We look for a density of 9.0 g/cm³, within 0.3 g/cm³, among 11 crystals that contain molybdenum. The density is calculated with PET-OMat-S in UPET, one candidate at a time.

For each candidate we already know the mean atomic mass. The table lists it.

| candidate | structure | mean atomic mass (u) |
|---|---|---|
| TaW2Mo | C2/m | 161.1 |
| Ti2NbMo3N6 | P3m1 | 46.7 |
| WMo | Ama2 | 139.9 |
| TiVMoC2 | R3m | 43.8 |
| CrMoCN | P3m1 | 43.5 |
| Mo2C | P-31m | 68.0 |
| Ta2Nb3MoC6 | P3m1 | 67.4 |
| NbMo2Si6 | C222 | 50.4 |
| ReMo2 | Fmmm | 126.0 |
| HfTi2MoSi4 | Pmm2 | 60.3 |
| VMo3 | Fm-3m | 84.7 |

We can lean on earlier results for crystals that contain molybdenum. In those, crystals with a higher mean atomic mass mostly had a higher density. The choice follows this trend. First candidate: Ti2NbMo3N6. Its density is 7.7 g/cm³. The result is too low. We move to a higher mean atomic mass and take HfTi2MoSi4 (60.3 u). It gives 6.4 g/cm³. The rule of thumb fails for HfTi2MoSi4. Its result is further from the target. Other things matter besides the mean atomic mass. We go on. We are below the target. So we look for a higher mean atomic mass. VMo3, at 84.7 u, gives 9.3 g/cm³. So the search ends here, after three runs. This is the crystal we wanted.